Among 12 crystals of two elements, one is sought whose volume per atom is 32.12 Å³, within 0.90 Å³. Each candidate is calculated in turn, using MACE-MPA-0+D3(BJ) in MACE.

The mean atomic mass is already known for all candidates. It is given in the table below.

| candidate | structure | mean atomic mass (u) |
|---|---|---|
| SiSn7 | P3m1 | 107.4 |
| HfCl4 | P2/c | 64.1 |
| SiS2 | P4_2/nmc | 30.7 |
| BiBr | C2/m | 144.4 |
| Ag2O3 | Fdd2 | 52.7 |
| SiC | zinc blende | 20.0 |
| CaCl2 | Pnnm | 37.0 |
| CaSe | rock salt | 59.5 |
| SiO2 | P6_3/mmc | 20.0 |
| MgSe | rock salt | 51.6 |
| GeO2 | rutile | 34.9 |
| GeO2 | P6_422 | 34.9 |

Among crystals of two elements, the mean atomic mass and the volume per atom mostly rise together. So a higher mean atomic mass points to a larger volume per atom. This guides the next choice.

The first candidate is SiO2. Its volume per atom comes out as 17.17 Å³.

Since this is too low, HfCl4 is chosen next. Its mean atomic mass, 64.1 u, is higher. It gives 27.79 Å³.

The result is too low. The next candidate is SiSn7, with a higher mean atomic mass of 107.4 u. It gives 32.23 Å³.

So this crystal meets the target of 32.12 Å³. The search stops.